For GaB3Sb2As2 (P3m1), the strain along [0001] under uniaxial stress is varied until the calculated mean nearest-neighbour distance equals 2.1891 Å within 0.0010 Å. All runs use SevenNet-l3i5 in SevenNet 0.13.0. Calculations are available only at the settings -1.6, -0.8, 0, +0.8 and +1.6 %.

The first run, at −1.6 %, gives 2.1737 Å. It is established that stretching a crystal usually moves its atoms apart. Since the value so far is too low, the search moved to −0.8 %, where the calculation gave 2.1788 Å. A straight line fitted to the previous two runs crosses the target at about +0.82 %. The next calculation uses the closest available setting, +0.8 %, and yields 2.1884 Å. The result falls within the tolerance, which ends the search after three runs.